The task is to find the share of As replaced by N at which BAs (zinc blende) has a Debye temperature of 685 K, within 40 K. Calculations with PBEsol in Quantum ESPRESSO 7.5 provide the answer. For this task, you pick your runs from 0, 25, 50, 75 and 100 % and from nothing else.

You start at 50 % and obtain 929 K. Too high, and with only one point you cannot tell the direction. The next run, at 0 %, gives 678 K. The value is within the tolerance, and the search ends after two runs. Exactly 685 K corresponds to about 1.4 %, interpolated between the runs.